**Matching a wanted band gap within crystals of space group Pmc2_1**

Candidates: 10 crystals of space group Pmc2_1. Target band gap: 3.65 eV, within 0.10 eV. Method: GLLB-SC in GPAW, one candidate at a time. These calculations start from structures relaxed with PBE. The mean atomic mass of all candidates is already at hand:

| candidate | mean atomic mass (u) |
|---|---|
| GaAlP2 | 39.66 |
| Ga3AlN4 | 36.52 |
| InAlN2 | 42.45 |
| GaInN2 | 53.14 |
| Ga2AsP | 61.34 |
| Ga3InN4 | 47.50 |
| GaInP2 | 61.62 |
| Zn2SeS | 60.45 |
| Mg2SeS | 39.91 |
| GaAlSb2 | 85.06 |

For crystals of space group Pmc2_1, mean atomic mass and band gap tend to move in opposite directions. Earlier results show a higher mean atomic mass mostly paired with a smaller band gap. This steers the choice.

GaInP2 is calculated first. It gives 1.65 eV. Too low. GaAlP2, with a lower mean atomic mass of 39.66 u, comes next. It yields 2.38 eV. That is too low. The next candidate has a lower mean atomic mass: Ga3AlN4, at 36.52 u. It gives 3.63 eV. This is the crystal sought. The search ends after three runs.